## Finding the pressure that gives Zn3TeC (Pmmm) a target lattice parameter a

Question: at which pressure does the lattice parameter a of Zn3TeC (Pmmm) come to 3.307 Å, within 0.010 Å? I answer it with PET-OMAD-S calculations in UPET 0.3.1. I have no settings other than 0, 4, 8 and 16 GPa to work with.

I begin with 0 GPa and get 3.423 Å.

Current result: too high. Because pressure usually shortens the lattice parameters, the next setting is 4 GPa. It gives 3.356 Å.

From a straight line through the last two runs: about 6.9 GPa. Next run at 8 GPa, the closest I can use. Result: 3.300 Å.

This is close enough to 3.307 Å. The search ends after three runs.